This search looked for a crystal among 10 crystals of space group Cc that contain sulfur with a Young's modulus of 29.23 GPa, within 3.00 GPa. The Young's modulus was computed one candidate at a time, with MACE-MPA-0 in MACE. Earlier calculations had given the mean nearest-neighbour distance for each candidate, as shown in the following table.

| candidate | mean nearest-neighbour distance (Å) |
|---|---|
| Na3PSe2S2 | 2.4226 |
| Ge2CSO | 1.9172 |
| ScBS2O | 1.7103 |
| Si2CSO | 1.7895 |
| KFeSeS | 2.4643 |
| Zn4GeS6 | 2.3021 |
| SiGeCSO | 1.8247 |
| Ca2MgS3 | 2.5652 |
| MnAgAsS3 | 2.3637 |
| GaCuHg2Se3S | 2.4525 |

For crystals of space group Cc that contain sulfur, earlier results had shown that a larger mean nearest-neighbour distance mostly went with a lower Young's modulus. The next candidate was chosen with this in mind.

The first candidate was Zn4GeS6, with a calculated Young's modulus of 69.02 GPa.

Since the result was above the target, I moved to a larger mean nearest-neighbour distance and took Ca2MgS3 (2.5652 Å). This gave 28.78 GPa.

This was the crystal that was being looked for, so the search ended.